Among 11 crystals of three elements, we search for one with a longitudinal speed of sound of 7.29 km/s within 0.10 km/s, calculating each candidate separately with HSE06 in the unnamed plane-wave code.

Already available for each candidate is its mean atomic mass, as listed here.

| candidate | structure | mean atomic mass (u) |
|---|---|---|
| TiNiGe | half-Heusler | 59.73 |
| ZrNiGe2 | P4/nmm | 73.79 |
| ZnAl2Te4 | P-42m | 89.96 |
| TiTaW2 | Heusler | 149.12 |
| HfTa3C4 | Pmmm | 96.17 |
| Nb2Al3Pt | P6_3/mmc | 76.97 |
| InMoO4 | Cmmm | 45.79 |
| AlRu3Mo2 | P4/mmm | 87.02 |
| NbAl5Rh4 | P4/mmm | 63.95 |
| NbMoSi4 | P4/mmm | 50.20 |
| ZrNiGe | half-Heusler | 74.18 |

Here we rely on earlier results for crystals of three elements, in which a higher mean atomic mass mostly goes together with a lower longitudinal speed of sound. A first calculation on HfTa3C4 returns 6.74 km/s. To bring the value up, the next candidate has a lower mean atomic mass: ZnAl2Te4 (89.96 u). It returns 3.69 km/s. For ZnAl2Te4, the outcome runs against the tendency, so mean atomic mass does not account for everything. The search goes on. As the value falls short of the target, the next candidate should have a lower mean atomic mass. This is InMoO4, at 45.79 u, which gives 7.25 km/s. So InMoO4 is the answer, with 7.25 km/s, found after three runs.